We searched 8 crystals of four elements for one with a Debye temperature of 563.79 K (within 10.00 K). Candidates were calculated one after another with PBEsol in the unnamed code.

From earlier calculations we had the following values of volume per atom for the candidates.

```
candidate   structure  volume per atom (Å³)
Th4As3PTe4      I-42m                26.156
MnAlFeNi        F-43m                11.333
ScGaIn2O6       P-6m2                12.146
HfTiMo2N4        P2/m                10.168
ZrTa2SiC4        P3m1                13.438
BaPdSiGe2        I4mm                20.434
Zr2HfAlN         Cmcm                16.861
Sn2PbSe2S        P3m1                26.100
```

For crystals of four elements, earlier results indicated that the Debye temperature is mostly lower where the volume per atom is larger. The choice was guided by this. We started with Th4As3PTe4, which gave 237.54 K. This was too low, so a crystal with a smaller volume per atom came next: ZrTa2SiC4, whose volume per atom is 13.438 Å³. It gave 372.94 K. Too low. The next candidate, HfTiMo2N4, had a smaller volume per atom of 10.168 Å³ and came out at 710.22 K. The last two results, on a straight line, pointed to a volume per atom of about 11.588 Å³. Among those left, MnAlFeNi (11.333 Å³) was nearest. Its result was 561.02 K. It was within the tolerance, so this crystal was the one sought and the search stopped.